We want to find which of 10 films that contain scandium has an ionisation energy of 4.8 eV, within 0.1 eV. We calculate the ionisation energy for one candidate at a time with HSE03 in VASP 6.6.1. The crystal structures come from an earlier relaxation with PBE.

From earlier calculations, I already know the band gap of every candidate:

```
candidate,crystal structure,film,band gap (eV)
ScInN2(110),P4/mmm,9.2 Å,0.615
Sc2GeTe4(100),I-4m2,5.9 Å,1.259
Sc2Al3GaN6(100),C2/m,13.6 Å,1.527
Sc2GeTe3Se(010),Imm2,8.8 Å,1.028
ScCuTe2(11-20),P3m1,8.5 Å,1.622
Rb2KScH6(110),Fm-3m,13.0 Å,3.721
Sc2CS(11-20),P3m1,5.7 Å,1.453
YScN2(110),P4/mmm,11.8 Å,0.863
Sc2GeTe2Se2(100),Imm2,8.6 Å,0.937
ScN(001),–,"14 Å, Sc at the surface",0.771
```

For films that contain scandium, earlier results link a larger band gap to a higher ionisation energy in most cases, and this guides the choice.

Our first calculation treats Rb2KScH6(110) and gives an ionisation energy of 5.2 eV. With the result above the target, we turn to a smaller band gap. The candidate ScCuTe2(11-20) has a band gap of 1.622 eV and gives 5.4 eV. The rule of thumb fails for ScCuTe2(11-20), whose result lies further from the target. Clearly the band gap does not tell the whole story, and the search goes on. With the result above the target, we turn to a smaller band gap. The candidate ScN(001) has a band gap of 0.771 eV and gives 4.0 eV. The last two results suggest, by a straight line, a band gap of about 1.257 eV for the target. Among the candidates left, Sc2GeTe4(100) (1.259 eV) is nearest, and its result is 5.2 eV. From a linear estimate based on the last two results, we expect the target near a band gap of 1.096 eV. The nearest remaining candidate is Sc2GeTe3Se(010), at 1.028 eV, which yields 4.8 eV. This matches 4.8 eV within the tolerance, so the search ends here after five runs.